# The biaxial strain in the (0001) plane at which B2SbP (R3m) attains a specified density

The density of B2SbP (R3m) is to be brought to 4.966 g/cm³, within 0.010 g/cm³, by adjusting the biaxial strain in the (0001) plane. All runs use revPBE+D3(BJ)+SOC in VASP. Only the settings 0, +1, +2 and +3 % are accessible to the calculations.

At +3 %, the initial calculation yields 4.789 g/cm³. At this stage the result is too low. It is known that stretching a crystal usually lowers its density. The search therefore moves to +2 %, where the value is 4.874 g/cm³.

From the last two runs, a linear estimate puts the target at approximately +0.9 %. The nearest setting that can be used is +1 %, which gives 4.960 g/cm³. With this result inside the tolerance, the search stops.